At which pressure does the density of YGa5Co (P4/mmm) come to 6.95 g/cm³, within 0.02 g/cm³? This is determined by calculations with PET-MAD-S 1.6 in UPET 0.3.1. Runs can only be made at the following settings: 0, 1.5, 3 and 6 GPa.

Run 1 at 3 GPa: 7.19 g/cm³. The result so far is too high, and pressure raises the density. On that basis the search continues with 1.5 GPa, which returns 7.07 g/cm³.

A straight line through the two latest points meets the target near 0.0 GPa, so 0 GPa is chosen. Result: 6.95 g/cm³. That meets the target of 6.95 g/cm³ within the set tolerance, so no further runs are needed.